At which pressure does the mean nearest-neighbour distance of Ca2ZrSnO6 (P4/mmm) reach 2.179 Å, within 0.002 Å? Calculations with PET-MAD-S 1.6+D3(BJ) in UPET answer this. The possible settings are 0, 2.5, 5, 7.5 and 10 GPa, and no others.

Starting at 5 GPa, we obtain 2.160 Å. With the value too low and given that pressure usually brings the atoms closer together, the search continues at 0 GPa: 2.180 Å. The target, 2.179 Å, is met within tolerance, and the search ends.